Finding the strain along [110] under uniaxial stress that gives Cu2HgI4 (I-42m) a chosen band gap

We want to know at which strain along [110] under uniaxial stress the band gap of Cu2HgI4 (I-42m) comes to 0.584 eV, allowing a deviation of 0.005 eV. Calculations with PBE in VASP give the answer. The set of allowed settings is limited to -2.4, -1.2, 0, +1.2 and +2.4 %.

A first calculation at +2.4 % yields 0.600 eV. The first run was made at an extreme setting, and the result was above the target. This leaves settings on one side only. We therefore try +1.2 % next and obtain 0.585 eV. That is close enough to 0.584 eV, and no further runs are needed.